**Selecting among crystals that contain aluminium by their formation energy**

Using MACE-MPA-0 in MACE, we went through 12 crystals that contain aluminium one candidate at a time, looking for one with a formation energy of −0.80 eV/atom, within 0.10 eV/atom.

Each candidate's volume per atom is already available from earlier calculations, and we list these values here.

```
candidate    structure  volume per atom (Å³)
Ca3Al2Si2         Immm                24.352
Al3Pd2Pt2Ge         P1                14.821
Al2Ir            P-62m                14.636
Sc2AlN3           C2/c                10.535
Al2GaN3             Cm                11.012
TiNbAlO6        P4_2nm                10.659
Al8Sb3As3P2       P3m1                24.854
Al3InP4          P-4m2                22.060
CaAl2PbO6       P4/mmm                11.044
AlGaBSb3        C222_1                25.630
Al2O3           Pna2_1                 9.264
AlCoCu2           P4mm                11.930
```

In earlier results for crystals that contain aluminium, candidates with a larger volume per atom mostly also had a higher formation energy, so we let the volume per atom steer the search.

The first candidate is CaAl2PbO6, with a formation energy of −2.36 eV/atom.

The value lies below the target, so we move to Al3InP4, whose larger volume per atom of 22.060 Å³ should help. It gives −0.52 eV/atom.

To bring the result down, we pick a crystal with a smaller volume per atom, namely Al3Pd2Pt2Ge (14.821 Å³), and obtain −0.84 eV/atom.

This is close enough to −0.80 eV/atom to satisfy the tolerance, and we take this crystal as the result.